The question for this part of the work was which of 11 crystals that contain oxygen reaches a minimum direct gap of 1.83 eV, within 0.10 eV. We answered it with r2SCAN calculations in VASP, one candidate after another.

Earlier calculations have already given the formation energy for every candidate, and these values are collected in the following table.

<table>
<tr><th>candidate</th><th>structure</th><th>formation energy (eV/atom)</th></tr>
<tr><td>Al2Sn2O7</td><td>C2/m</td><td>−2.22</td></tr>
<tr><td>Mg3Zn2CdO6</td><td>P31m</td><td>−2.21</td></tr>
<tr><td>GaInCu2O4</td><td>P2/m</td><td>−1.41</td></tr>
<tr><td>La3YO6</td><td>Cm</td><td>−3.77</td></tr>
<tr><td>ScBiO3</td><td>I4/mcm</td><td>−2.43</td></tr>
<tr><td>ZrHfO4</td><td>Pmn2_1</td><td>−3.82</td></tr>
<tr><td>Ba3Ta2SnO9</td><td>P6_3/mmc</td><td>−2.96</td></tr>
<tr><td>CaAlSbO</td><td>P6_3mc</td><td>−1.82</td></tr>
<tr><td>La2MgTiO6</td><td>R-3</td><td>−3.63</td></tr>
<tr><td>TaAl2SbO8</td><td>P2</td><td>−2.81</td></tr>
<tr><td>SrAl2PbO6</td><td>R32</td><td>−2.57</td></tr>
</table>

Since earlier work on crystals that contain oxygen found that a higher formation energy usually accompanies a smaller minimum direct gap, the candidates were chosen with this in mind.

We began with TaAl2SbO8 and obtained a minimum direct gap of 3.96 eV. This is too high, so we turned next to a crystal with a higher formation energy, namely GaInCu2O4, whose formation energy is −1.41 eV/atom. It gave 0.94 eV. Following a straight line through the previous two results, we looked for a formation energy near −1.82 eV/atom. The best match left was CaAlSbO, with −1.82 eV/atom, and it gave 1.80 eV. The search therefore stopped with this crystal as the one being looked for.